Using PET-OMat-S calculations in UPET, one crystal at a time, we look among 13 crystals of four elements for a maximum zone-centre phonon frequency without LO shift of 669 cm⁻¹, within 20 cm⁻¹.

We begin with the mean atomic mass, already known for each candidate and collected in the table.

| candidate | structure | mean atomic mass (u) |
|---|---|---|
| Ge5TeSe2S2 | R-3m | 71.3 |
| Al3CoNiIr | P4mm | 65.1 |
| KHf2AsO6 | Amm2 | 56.7 |
| CdSnTeSe | P3m1 | 109.4 |
| Ca3VBiO7 | I4mm | 41.0 |
| Mn6ZnGeC2 | P4/mmm | 49.2 |
| TiTa2CN2 | P-3m1 | 75.0 |
| ScV2BrN2 | P-6m2 | 42.5 |
| Na2PbPN | P4/mmm | 59.6 |
| Nb2CoCuSn2 | P3m1 | 91.0 |
| SrCaAsI | Pmm2 | 82.4 |
| La2TiFeO6 | P4/mmm | 47.8 |
| CoPtSiGe | P4mm | 88.7 |

For crystals of four elements, earlier results indicate that mean atomic mass and maximum zone-centre phonon frequency without LO shift mostly run against each other. A higher mean atomic mass tends to mean a smaller value of maximum zone-centre phonon frequency without LO shift, and we let this steer the search.

1. For Nb2CoCuSn2, our first candidate, the result is 225 cm⁻¹.
2. We are below the target and therefore move to a lower mean atomic mass. For La2TiFeO6, at 47.8 u, we find 665 cm⁻¹.

With this result the search ends, since the crystal matches the target of 669 cm⁻¹.